## Finding the biaxial strain in the (0001) plane at which MoTeS (R3m) reaches a target density

The exercise asked at which biaxial strain in the (0001) plane the density of MoTeS (R3m) reached 6.9 g/cm³, within 0.1 g/cm³. Calculations with PBE+rVV10L in VASP were used to answer it. Runs could be carried out only at -3, -1.5, 0, +1.5 and +3 %, so the search was restricted to these settings.

We began at +3 % and obtained 6.4 g/cm³. Given a value that was too low, and given that stretching a crystal usually lowers its density, the search moved to +1.5 %. The calculation returned 6.5 g/cm³. The linear estimate from the last two runs was about −4.5 %. The closest setting available was −3 %, and it gave 6.9 g/cm³. This fell within the tolerance, so the search was complete after three runs.